The question is which of 12 crystals that contain aluminium has an effective hole mass of 1.13 mₑ, within 0.05 mₑ. The effective hole mass is calculated one candidate at a time with PBEsol in the unnamed code. For each candidate, the minimum direct gap is already available from earlier calculations. These values are collected in the following table.

```
candidate   structure  minimum direct gap (eV)
AlAgSiS4          I-4                    2.986
AlB3P4          P-43m                    0.835
AlGaIn2S6          R3                    1.141
YScAl2O6        P-3m1                    4.186
AlGa2InAs4      P-4m2                    0.379
AlGa2In3P6       P31m                    0.961
AlGaInP3           Cm                    1.586
AlIn3AsP3          Cm                    0.887
YSc2Al2N5        R-3m                    1.334
Li3Al2GaO6       C2/m                    5.430
Al5AsP4          Imm2                    1.298
Al4GaB7N12       P3m1                    2.737
```

Earlier results for crystals that contain aluminium show that those with a larger minimum direct gap mostly have a larger effective hole mass. This trend guides the choice of candidates.

The first candidate is AlGaInP3. Its effective hole mass comes out as 0.25 mₑ. This is too low. A crystal with a larger minimum direct gap is next: YScAl2O6, with 4.186 eV. It gives 1.14 mₑ. YScAl2O6 meets the target with 1.14 mₑ. The search took two runs.